Out of 11 films that contain aluminium, we want the one with an ionisation energy of 5.87 eV, within 0.08 eV. Calculations use PBE+D3(BJ) in CP2K and treat one candidate at a time. Before the calculations, all structures were relaxed with a different method, PBEsol. Before starting, it helps to collect what earlier calculations tell us about the band gap of each candidate:

| candidate | crystal structure | film | band gap (eV) |
|---|---|---|---|
| AlInB2Sb4(010) | Cm | 4.0 Å | 0.99 |
| Al2InP3(010) | Imm2 | 5.9 Å | 0.40 |
| AlInP2(010) | Cm | 4.0 Å | 2.14 |
| AlGaInAs3(11-20) | P3m1 | 4.1 Å | 1.70 |
| AlGaO3(11-20) | R3c | 7.3 Å | 2.26 |
| Na3AlGeSe(010) | Ima2 | 13.8 Å | 0.47 |
| AlGa2P3(100) | I-4m2 | 7.7 Å | 1.26 |
| AlInTe3(0001) | R-3 | 19.5 Å | 0.19 |
| Al4InP5(11-20) | R3m | 5.9 Å | 0.47 |
| Al2O3(0001) | R-3c | 6.5 Å | 5.14 |
| AlCuSe2(110) | I-42d | 5.9 Å | 0.66 |

In earlier work on films that contain aluminium, crystals with a larger band gap mostly had a higher ionisation energy. We rely on this trend, within films that contain aluminium, to pick the next candidate. We start with Al2O3(0001) and obtain 7.22 eV. That is too high, so the next candidate has a smaller band gap: AlGaO3(11-20), with 2.26 eV. It gives 7.14 eV. The value exceeds the target, so AlCuSe2(110), with a smaller band gap of 0.66 eV, comes next and gives 5.51 eV. The linear estimate through the last two points is a band gap of about 1.01 eV. We calculate AlInB2Sb4(010), whose band gap of 0.99 eV is closest, and get 5.04 eV. Here the trend breaks down: AlInB2Sb4(010) ends up further from the target. We keep in mind that the band gap is only a rough guide and continue. As the value falls short of the target, the next candidate is chosen with a larger band gap. This is AlInP2(010) (2.14 eV), which yields 5.83 eV. This crystal matches the target of 5.87 eV, and the search ends after five runs.